Looking among films with (110) faces for a given ionisation energy

To find a crystal with an ionisation energy of 5.2 eV, within 0.1 eV, among 15 films with (110) faces, we calculate the ionisation energy of the candidates one by one, with PBE in SIESTA 5.4.2. Before these calculations, the structures had been relaxed with a different method, PBEsol.

The following table lists the band gap for each candidate, taken from earlier calculations.

```
candidate,crystal structure,film,band gap (eV)
GaN(110),zinc blende,9.5 Å,1.7
MgZnHF3(110),Cmcm,13.5 Å,5.5
AlSb(110),zinc blende,15.2 Å,0.5
HfSiO4(110),I4_1/amd,7.0 Å,4.3
MgO(110),rock salt,6.0 Å,2.0
CdGeAs2(110),I-42d,4.2 Å,1.0
SiGe(110),zinc blende,"7.9 Å, H-capped",1.3
SiO2(110),rutile,8.9 Å,3.5
YAuPb(110),half-Heusler,4.8 Å,0.5
VCrO4(110),Cmcm,13.8 Å,0.2
Mg2ZnSnO4(110),I4mm,6.5 Å,1.9
AlP(110),–,"10 Å, P at the surface",1.0
Cs2PdF6(110),Fm-3m,12.6 Å,2.0
Mg2As2O7(110),C2/m,10.2 Å,3.4
LuNbO4(110),I4_1/amd,5.0 Å,3.8
```

We are guided by earlier results for films with (110) faces, in which those with a larger band gap mostly show a higher ionisation energy.

The search begins with VCrO4(110), whose ionisation energy turns out to be 4.6 eV. Since the value is too low, we pick a candidate with a larger band gap. That is CdGeAs2(110), at 1.0 eV, which yields 5.2 eV. So this is the crystal in question, and no further candidates need to be checked.